Which of 13 crystals of four elements has a longitudinal speed of sound of 4.89 km/s, within 0.10 km/s? The candidates are calculated one by one with PBEsol in VASP 6.6.1. Earlier calculations provide the mean nearest-neighbour distance for each candidate, as given in the following table.

| candidate | mean nearest-neighbour distance (Å) |
|---|---|
| V4Co4SiGe3 (P-43m) | 2.3396 |
| CsRbPtCl6 (F-43m) | 2.5962 |
| LuZnAgP2 (P3m1) | 2.5252 |
| In2CuAsTe2 (I-4m2) | 2.6001 |
| AlGaInAs3 (P3m1) | 2.4971 |
| SrCa3Zn2N4 (Amm2) | 2.0559 |
| Ga6Sb2AsP3 (P3m1) | 2.4172 |
| V2ZnCdO7 (C2) | 1.7859 |
| BaSrIN (R3m) | 2.8807 |
| Sc2AlInN4 (P-4m2) | 2.0388 |
| ZnCdW2O8 (P2) | 1.8952 |
| Al2InSbP2 (Imm2) | 2.4479 |
| BeAl2SiN4 (I-42m) | 1.7967 |

For crystals of four elements, earlier results indicate that the longitudinal speed of sound is mostly lower where the mean nearest-neighbour distance is larger. The choice of the next candidate follows this. The first candidate is AlGaInAs3, whose longitudinal speed of sound comes out as 4.68 km/s. This is too low, so a crystal with a smaller mean nearest-neighbour distance is taken next: Ga6Sb2AsP3, whose mean nearest-neighbour distance is 2.4172 Å. It gives 4.95 km/s. This crystal is therefore the one sought, and the search ends.